The aim is to identify, among 11 crystals that contain carbon, a crystal whose Young's modulus is 83.78 GPa within 8.00 GPa. Calculations with PET-MAD-S 1.6 in UPET 0.3.1 are performed on one candidate at a time. Earlier calculations provide the formation energy of each candidate, as listed in the following table.

| candidate | formation energy (eV/atom) |
|---|---|
| Zr5HfC3N3 (Cm) | -1.426 |
| TiNbAlC (R3m) | -0.708 |
| TiAlWC (R3m) | -0.460 |
| NbWC (R3m) | -0.296 |
| Hf3CN2 (P-3m1) | -1.702 |
| Si2Ge9C5 (Pm) | 0.642 |
| Si7C3 (R3m) | 0.188 |
| Ti4InSbC2 (P-6m2) | -0.829 |
| TaNb2C3 (Cm) | -0.336 |
| Si2GeSnC2 (I-4m2) | 0.405 |
| MgZr4GeC2 (P-6m2) | -0.754 |

Among crystals that contain carbon, previous calculations indicate that a higher formation energy generally accompanies a lower Young's modulus. The search is directed accordingly.

1. For TiNbAlC, the first candidate, the Young's modulus is found to be 248.16 GPa.
2. The value lies above the target. The next candidate is therefore Si2Ge9C5, with a higher formation energy of 0.642 eV/atom, and its calculation yields 83.85 GPa.

At 83.85 GPa, the value obtained for Si2Ge9C5 meets the target, and the search concludes after two runs.